The search looks among 10 crystals with the half-Heusler structure for one with a maximum zone-centre phonon frequency without LO shift of 287 cm⁻¹ ± 5 cm⁻¹. Candidates are calculated one by one with PET-OMAD-S in UPET.

Values of mean nearest-neighbour distance from earlier calculations are available for all candidates and are shown in the following table.

```
candidate  mean nearest-neighbour distance (Å)
InCuAu                                  2.6749
TiNiGe                                  2.4221
AlCuIr                                  2.4381
MgCdGe                                  2.7634
LiZnSb                                  2.7259
LuPdSb                                  2.7909
LiMgP                                   2.5845
LuZnSn                                  2.7965
LiTlGe                                  2.7788
LiMgSb                                  2.8550
```

Among crystals with the half-Heusler structure, a larger mean nearest-neighbour distance has mostly gone with a lower maximum zone-centre phonon frequency without LO shift in earlier results, and the search uses this as a guide.

1. For LuPdSb, the first candidate, the maximum zone-centre phonon frequency without LO shift comes out at 152 cm⁻¹.
2. To bring the value up, AlCuIr is chosen for its smaller mean nearest-neighbour distance of 2.4381 Å. It yields 277 cm⁻¹.
3. The result falls short of the target. Moving to a smaller mean nearest-neighbour distance, we take TiNiGe (2.4221 Å), which gives 286 cm⁻¹.

Result: TiNiGe, with 286 cm⁻¹, meets the target of 287 cm⁻¹.